# Matching a required band gap within a set of crystals of space group Fm-3m

The search is for a crystal among 15 crystals of space group Fm-3m whose band gap is 6.70 eV within 0.30 eV. Calculations with AM05 in VASP are done for one candidate at a time. Prior to these calculations, the geometries were relaxed using another method, r2SCAN.

The following table lists the mean atomic mass of the candidates, which is known beforehand.

| candidate | mean atomic mass (u) |
|---|---|
| LiScAg2Cl6 | 48.03 |
| Cs2AgSbBr6 | 97.49 |
| La2MnAlSe6 | 83.36 |
| K2AgSbF6 | 42.18 |
| Cs2SiF6 | 45.32 |
| La2ScAlSe6 | 82.36 |
| La2TiAlSe6 | 82.65 |
| SrTi2PbO6 | 48.65 |
| K2AgSbI6 | 106.92 |
| K2AgSbCl6 | 52.05 |
| La2AlFeSe6 | 83.45 |
| Rb2KAlF6 | 35.10 |
| LuYCl6 | 59.57 |
| LuYF6 | 47.23 |
| Rb2KAsF6 | 39.89 |

Since earlier results for crystals of space group Fm-3m show that a smaller band gap is mostly found together with a higher mean atomic mass, the candidates were chosen accordingly.

The first candidate is K2AgSbI6, for which a band gap of 0.29 eV is obtained. To bring the result up, K2AgSbCl6 was tried, having a lower mean atomic mass of 52.05 u. It gives 1.18 eV. As the result is below the target, Rb2KAlF6 was chosen next for its lower mean atomic mass (35.10 u). This gives 6.82 eV. The result lies within tolerance, so this is the crystal being searched for.